Films with (001) faces selected by electron affinity

Calculations with r2SCAN in VASP, carried out for one candidate at a time, are used to find which of 8 films with (001) faces has an electron affinity of 1.767 eV within 0.100 eV. All structures had been relaxed with PBEsol prior to the calculations reported here.

Earlier calculations give the band gap of each candidate, as listed in the following table.

| candidate | crystal structure | film | band gap (eV) |
|---|---|---|---|
| RuSe2(001) | Pa-3 | 5.9 Å | 0.657 |
| CaTe(001) | rock salt | 12.6 Å | 2.063 |
| GeO2(001) | – | 7 Å, Ge at the surface | 1.134 |
| KF(001) | rock salt | 5.3 Å | 5.938 |
| SiGe7(001) | C2/m | 8.0 Å, H-capped | 1.427 |
| Rb2CaH3Br(001) | – | 15 Å, Br at the surface | 4.093 |
| NbGaO4(001) | C2/m | 6.3 Å | 4.204 |
| NiWO4(001) | P2/c | 7.4 Å | 1.456 |

Earlier calculations on films with (001) faces indicate that band gap and electron affinity mostly move in opposite directions: a larger band gap usually accompanies a smaller electron affinity. The candidates are chosen accordingly.

1. The initial calculation, for GeO2(001), yields 6.268 eV.
2. As the result exceeds the target, the next candidate has a larger band gap. This is KF(001), at 5.938 eV, which gives 0.376 eV.
3. The last two results, taken on a straight line, point to a band gap of about 4.804 eV. The closest remaining crystal, NbGaO4(001) with 4.204 eV, gives 2.970 eV.

The search ended without a match. The results so far and the rule that guided the search place the wanted crystal at a band gap between 4.204 eV and 5.938 eV, but none of the untried candidates lies in that range. The closest result was that of NbGaO4(001), at 2.970 eV.